The search covers 12 crystals of space group P4/mmm. The goal is an elastic constant C11 of 369.5 GPa within 20.0 GPa, calculated for each candidate in turn with r2SCAN in VASP 6.6.1. For each candidate we already know the mean nearest-neighbour distance from previous calculations, as the table shows.

| candidate | mean nearest-neighbour distance (Å) |
|---|---|
| ZrCrN2 | 2.2102 |
| CdCoO2 | 2.2324 |
| SrCaTe2 | 3.2804 |
| PdPt | 2.7743 |
| CsGeI2F | 2.8735 |
| HfTaB2 | 2.3442 |
| NbWC2 | 2.2107 |
| CaTaNO2 | 2.1587 |
| CsGeI2Br | 3.1146 |
| LaIn2Sn | 3.3172 |
| TaAl | 2.8184 |
| Ge2TeS | 2.8599 |

Earlier results for crystals of space group P4/mmm show that a larger mean nearest-neighbour distance mostly goes with a lower elastic constant C11. We use this to choose the next candidate.

For NbWC2, the first candidate, you obtain 585.7 GPa.

Too high, so you choose PdPt, whose mean nearest-neighbour distance is larger at 2.7743 Å. The calculation gives 337.5 GPa.

To raise the value, you take HfTaB2, with a smaller mean nearest-neighbour distance (2.3442 Å), and obtain 386.7 GPa.

The value is close enough to 369.5 GPa, so this crystal is the answer.